### Minimum direct gap of W3MoTe2Se6 (P3m1) as a function of biaxial strain in the (0001) plane

The biaxial strain in the (0001) plane at which W3MoTe2Se6 (P3m1) attains a minimum direct gap of 0.98 eV, within 0.02 eV, is sought through calculations with PBE+D3(BJ) in GPAW 26.7.0. Values exist only at -1.5, -0.75, 0, +0.75 and +1.5 %, with no intermediate settings.

At 0 % the result is 1.14 eV. The result exceeds the target, and a single run fixes no direction, so a trial at -1.5 % is made, giving 1.31 eV.

By a straight line through the two latest runs, the target lies at about +1.41 %, so +1.5 % is next, giving 0.99 eV. The result matches the target of 0.98 eV within the tolerance, so the search ends after three runs.